### Screening crystals of space group Fm-3m that contain silver for a prescribed density of states near the Fermi level

Among 10 crystals of space group Fm-3m that contain silver, we look for one with a density of states near the Fermi level of 0.29 states/eV per atom within 0.04 states/eV per atom. The density of states near the Fermi level is calculated for one candidate at a time with PBEsol in VASP 6.6.1. Earlier calculations provide the volume per atom for every candidate. The following table collects these values.

| candidate | volume per atom (Å³) |
|---|---|
| AgW2O6 | 12.68 |
| Cs2AlAgH6 | 14.07 |
| Rb2AgPdF6 | 16.05 |
| K2AgWI6 | 36.21 |
| Na2AgPdF6 | 15.28 |
| Rb2MnAgF6 | 15.73 |
| K2AgPdF6 | 15.69 |
| K2MnAgF6 | 15.29 |
| Cs2AgPdF6 | 16.81 |
| AgW3 | 15.94 |

For crystals of space group Fm-3m that contain silver, earlier results link the volume per atom to the density of states near the Fermi level. Those with a larger volume per atom mostly have a higher density of states near the Fermi level. The search makes use of this trend. The search starts with Rb2AgPdF6, which gives 0.37 states/eV per atom. The value lies above the target. The next choice is Cs2AlAgH6, with a smaller volume per atom of 14.07 Å³. It gives 0.04 states/eV per atom. The last two results, joined by a straight line, point to a volume per atom of about 15.57 Å³. K2AgPdF6 is nearest among those left (15.69 Å³) and gives 0.36 states/eV per atom. A straight line through the last two results puts the target at a volume per atom of about 15.34 Å³. Of the remaining candidates, K2MnAgF6 comes nearest, with 15.29 Å³. It gives 0.20 states/eV per atom. The search ended without a match after four runs. Based on the results so far and the search rule, the sought crystal should have a volume per atom between 15.29 Å³ and 15.69 Å³. None of the untried candidates falls in this range. The closest result was that of K2AgPdF6, with 0.36 states/eV per atom.